At which share of S replaced by Se does the refractive index of NaYS2 (R-3m) come to 2.409? The answer is found by calculations with PBEsol in the unnamed code. A deviation of up to 0.009 is accepted. The available settings are limited to 0, 33.3, 50, 83.3 and 100 %.

The first run is at 0 %. It gives 2.319.

The first run used the setting at one end of the range, and its value is too low. Only settings on one side of it remain. The next run uses 33.3 %. It gives 2.377.

Fitting a straight line to the last two runs gives an estimate of 52 %. The run is made at 50 %, the nearest available setting. The result is 2.407.

The result matches the target of 2.409 within the tolerance. No further runs are needed.